The aim is to determine the pressure at which the volume per atom of Ti2NbVO8 (Cmm2) reaches 10.869 Å³ to within 0.030 Å³. The question is addressed through calculations with MACE-MPA-0 in MACE. Runs were possible at 0, 3, 6 and 12 GPa only, and the discussion below is confined to these settings.

Beginning at 3 GPa, the first run returns 11.045 Å³. At 12 GPa, the calculation gives 10.590 Å³. This setting was selected because the preceding value was too high and because pressure lowers the volume per atom. A straight line through the last two results reaches the target at about 6.5 GPa. The nearest available setting is 6 GPa, which gives 10.868 Å³. With this result, the target of 10.869 Å³ is met within the tolerance, and the search concludes after three runs.